Among 10 crystals that contain cadmium, which one reaches a formation energy of -0.3354 eV/atom, within 0.0600 eV/atom? Candidates are calculated one by one with MACE-MPA-0+D3(BJ) in MACE. Here is the mean nearest-neighbour distance for each candidate, taken from earlier calculations:

| candidate | structure | mean nearest-neighbour distance (Å) |
|---|---|---|
| Mg2Zn3CdO6 | Cm | 1.995 |
| MgCd2HgS4 | Cm | 2.492 |
| Mg5CdTe5Se | Cm | 2.717 |
| CaY4CdSe8 | F-43m | 2.755 |
| ZnCd3TeSe2S | Cm | 2.507 |
| Zn3CdO4 | Cm | 2.010 |
| CdPbTeSe | P3m1 | 2.790 |
| Zn2CdHgSe2S2 | Pm | 2.432 |
| CdTe | wurtzite | 2.835 |
| Ga2CdO4 | spinel | 2.042 |

Earlier results for crystals that contain cadmium show that those with a larger mean nearest-neighbour distance mostly have a higher formation energy, which helps guide the choice.

A first run on MgCd2HgS4 yields -0.7646 eV/atom.

Since the result is below the target, I picked Mg5CdTe5Se, with a larger mean nearest-neighbour distance of 2.717 Å, and got -0.7916 eV/atom.

Here Mg5CdTe5Se breaks the rule of thumb, moving away from the target, so more than mean nearest-neighbour distance matters. With the last result too low, CdPbTeSe follows (mean nearest-neighbour distance 2.790 Å, which is larger), and it gives -0.3337 eV/atom.

Close enough: this is the crystal that was wanted.